The aim is to find the biaxial strain in the (11-20) plane at which AlSb (wurtzite) has a mean nearest-neighbour distance of 2.670 Å, within 0.001 Å. The runs use WC in SIESTA. The possible settings are -1, -0.5, 0, +0.5 and +1 %. Values between them were not calculated.

The first run, at 0 %, gives 2.678 Å. The result so far was too high. Since stretching a crystal usually moves its atoms apart, the next run used -0.5 %. It gave 2.670 Å. The value is within the tolerance of the target, so the search stopped.